This entry documents a search for the biaxial strain in the (001) plane at which NbV4Si3 (I4/mcm) attains a density of 5.61 g/cm³ (tolerance 0.01 g/cm³), using PET-OMAD-S in UPET. The search is restricted to the computed settings, namely 0, +1.2, +2.4 and +3.6 %.

A first calculation at +1.2 % gives 5.80 g/cm³.

As stretching a crystal usually lowers its density, and the value obtained so far was too high, the search continued with +3.6 %. The result was 5.61 g/cm³. The result is close enough to 5.61 g/cm³, so no further runs are needed. The search took two runs.